For Ru (hcp), the strain along [11-20] under uniaxial stress is sought at which the transverse strain equals 0.14 % within 0.03 %. The search uses GFN1-xTB as implemented in tblite 0.8.0. The set of permitted settings is limited to -1.5, -0.75, +0.75 and +1.5 %, and any run must use one of these.

The first run, at +0.75 %, gives -0.15 %. It is known that a crystal that is stretched in one direction usually shrinks across it. With the present value too low, the search therefore moves to -1.5 %, which returns 0.30 %. A straight line through the last two runs reaches the target at about -0.70 %. The nearest available setting is -0.75 %, which gives 0.15 %. The result is within tolerance, which concludes the search.